Setting the mean nearest-neighbour distance of Al5In3N8 (P3m1) by variation of strain along [0001] under uniaxial stress

Calculations with PET-OMAD-S, performed in UPET 0.3.1, were used to establish at which strain along [0001] under uniaxial stress the mean nearest-neighbour distance of Al5In3N8 (P3m1) came to 1.963 Å within a tolerance of 0.002 Å. Runs were possible only at the following settings: 0, +1.5, +3 and +4.5 %.

The first run, at +4.5 %, gave 1.975 Å. The current value was too high, and because stretching a crystal usually moves its atoms apart, the search turned to the side this implied. At +3 % the result was 1.963 Å. The value was within the tolerance, so the search concluded after two runs.